At what share of Se replaced by Te does the formation energy of HfSn2Se6 (single layer) come to -0.337 eV/atom, within 0.020 eV/atom? I answered this with PBEsol calculations in Quantum ESPRESSO 7.5. It should be said that runs could only be carried out at 0, 16.7, 50, 83.3 and 100 %, and no intermediate settings were considered.

I started at 50 %, which gives -0.446 eV/atom.

This is too low, and one run does not show which way to go, so a second run was made at 16.7 %. It gives -0.558 eV/atom.

A linear estimate based on the last two runs gives about 82 %. The nearest available setting is 83.3 %, and there the result is -0.347 eV/atom.

This lies close enough to the target of -0.337 eV/atom, and the search was therefore stopped after three runs.

The table below lists all of the runs described above, in the order in which they were carried out.

```
share replaced (%)	formation energy (eV/atom)
50	-0.446
16.7	-0.558
83.3	-0.347
```